Here's a search through 9 crystals of space group Cm for a maximum atomic spin moment of 1.48 μB (tolerance 0.05 μB). Each maximum atomic spin moment is an LDA calculation in VASP 6.6.1, done one candidate at a time. These are the volume per atom values from earlier calculations, one per candidate:

| candidate | volume per atom (Å³) |
|---|---|
| MnPdSeO | 13.681 |
| Fe2NiPdPt2 | 12.804 |
| TiTaNbVO8 | 12.380 |
| Cr2CuAgSe4 | 18.751 |
| Cr3Ag3Te3Se2S | 20.837 |
| Co4Ni2Ir | 10.658 |
| Co2NiCu | 10.250 |
| TiNb2VO8 | 12.315 |
| CrPdSeO | 13.487 |

Among crystals of space group Cm, the earlier data show volume per atom and maximum atomic spin moment mostly rising together: a larger volume per atom usually means a larger maximum atomic spin moment. The choice of candidates follows that. Starting with MnPdSeO, the calculated maximum atomic spin moment is 2.62 μB. That's too high, so next is a crystal with a smaller volume per atom: Co2NiCu, at 10.250 Å³. It gives 1.45 μB. This crystal fits 1.48 μB, which means the search is over after two runs.